**Selecting from indium-doped crystals by their maximum gaps near the Fermi level**

This section searches 11 indium-doped crystals for one with a maximum gap near the Fermi level of 0.36 eV, to within 0.07 eV. Candidates are calculated one at a time with PBEsol in GPAW. For each candidate, the distance to the site's neighbours is already known from earlier calculations. These values are listed below.

```
candidate  crystal structure                                                              defect  mean distance to neighbours (Å)
MgCdS2                  P3m1                                          In-doped, cell of 36 atoms                             2.56
AlGa5As6                P3m1                                          In-doped, cell of 48 atoms                             2.58
Zn2TeSe                  R3m                                          In-doped, cell of 28 atoms                             2.74
PbSb2Te4                   –                                   In-doped, sheet, cell of 28 atoms                             3.09
Cd6SeS5                   Cm                                          In-doped, cell of 36 atoms                             2.59
GeO2                P4_2/mnm                                          In-doped, cell of 24 atoms                             2.08
SiGe                    Imm2                                          In-doped, cell of 30 atoms                             2.56
ZrHfGe2O8              I-4m2                                          In-doped, cell of 36 atoms                             1.96
SiC                   P6_3mc  In-doped, +1% biaxial strain in the (0001) plane, cell of 32 atoms                             2.12
SiGeSnN4                  Cm                                          In-doped, cell of 28 atoms                             2.16
ZnGeO3                   R-3                                          In-doped, cell of 40 atoms                             2.13
```

Earlier results for indium-doped crystals indicate that a larger distance to the site's neighbours mostly goes together with a smaller maximum gap near the Fermi level. The choice of candidates was based on this.

The search begins with In-doped ZnGeO3, for which the calculation gives 2.05 eV. The value exceeds the target, and the search therefore moves to a larger distance to the site's neighbours. For In-doped Cd6SeS5, with a distance to the site's neighbours of 2.59 Å, the result is 0.86 eV. By a linear estimate from the last two runs, the target lies at a distance to the site's neighbours of about 2.78 Å. The calculation for the nearest remaining candidate, In-doped Zn2TeSe with 2.74 Å, gives 0.51 eV. Since the result lies above the target, the next candidate should have a larger distance to the site's neighbours. This is In-doped PbSb2Te4, with 3.09 Å, and its calculation gives 0.29 eV. This crystal is therefore the one that was sought, found after four runs.